### Picking out one of the crystals that contain titanium by its formation energy

The aim is to find, among 15 crystals that contain titanium, a crystal whose formation energy is -0.757 eV/atom to within 0.100 eV/atom. Each candidate is calculated in turn with PBE using GPAW.

The candidates and their mean nearest-neighbour distances, as obtained in earlier calculations, are as follows:

```
candidate    structure  mean nearest-neighbour distance (Å)
TiFeH2            Cmmm                                1.853
Ba2TiSnO6         Pmm2                                2.153
TiAlIr            P3m1                                2.676
Ti2NbN3           Immm                                2.129
TiTa2Al         P4/mmm                                2.825
BaSrTi2O6           Pm                                2.063
BaTiAl2O6       P4/mmm                                2.005
Ti2TaSi4Ge2         P2                                2.592
TiRuO4            Cmmm                                1.972
KTiAsCl2         P-6m2                                2.602
Ti2NbN3          P-3m1                                2.137
Zr3TiNi4Sn4      P-43m                                2.626
HfTiPb2O6        Fm-3m                                2.168
ZrTiO4          I4_1/a                                1.908
HfTi3Si4            Pm                                2.516
```

Earlier results for crystals that contain titanium show that those with a larger mean nearest-neighbour distance mostly have a higher formation energy, which helps guide the choice of the next candidate.

1. For the first candidate, Ti2NbN3 (Immm), the calculated formation energy is -1.474 eV/atom.
2. The result is too low, so a crystal whose mean nearest-neighbour distance is larger comes next. That is HfTi3Si4 (2.516 Å), which gives -0.765 eV/atom.

Since this meets the target value -0.757 eV/atom, the search is finished.